### Finding the thickness of a hydrogen-capped film with (111) faces at which C (diamond) reaches a target minimum direct gap

The question for C (diamond) is this: at which thickness of a hydrogen-capped film with (111) faces does its minimum direct gap come to 2.79 eV, within 0.02 eV? Calculations with rev-vdW-DF2 in VASP will tell us. The only settings at which we can run the calculation are 4.1, 8.2, 12.3 and 16.4 Å.

Our first run is made at 16.4 Å and returns 2.41 eV.

A value that is too low at an end of the range tells us which way to go, since settings exist on one side only. The next step is 12.3 Å, and this run gives 2.49 eV.

The direction was right and the step too short, so we continue to 8.2 Å and find 2.58 eV.

The last step went in the right direction but not far enough, so we move further on, to 4.1 Å. It gives 2.78 eV.

The result therefore lies close enough to the target of 2.79 eV, and we stop after four runs.